This section searches for the share of Zr replaced by Hf that brings the density of Zr3TiO8 (I-42m) to 7.710 g/cm³, within 0.200 g/cm³. All runs use MACE-MPA-0 in MACE. The calculations are possible at 0, 33.3, 66.7 and 100 % and at no other setting.

The search starts at 0 %, where the result is 5.387 g/cm³. I start at one end of the range, and the result falls short. This leaves settings on one side only. With 33.3 %, the value becomes 6.520 g/cm³. We fit a straight line to the last two runs and find the target at roughly 68 %. Running at 66.7 %, the nearest available setting, gives 7.691 g/cm³. The search stops here, with three runs in total, because this value matches 7.710 g/cm³ closely enough.